**Finding the strain along [010] under uniaxial stress that gives Sc2GeTe2Se2 (Imm2) a chosen transverse strain**

The aim is to find the strain along [010] under uniaxial stress at which Sc2GeTe2Se2 (Imm2) has a transverse strain of 0.05 %, within 0.01 %. Method: PBEsol in GPAW 26.7.0. The search is limited to -1, -0.5, +0.5 and +1 %, as runs at other settings are not possible.

At -1 % the result is 0.11 %. +0.5 % comes next, because a crystal that is stretched in one direction usually shrinks across it and the value so far is too high. It gives -0.05 %. The last two results, joined by a straight line, hit the target at about -0.44 %. A run at -0.5 %, the nearest setting, gives 0.05 %. Close enough to the target. Search finished after three runs.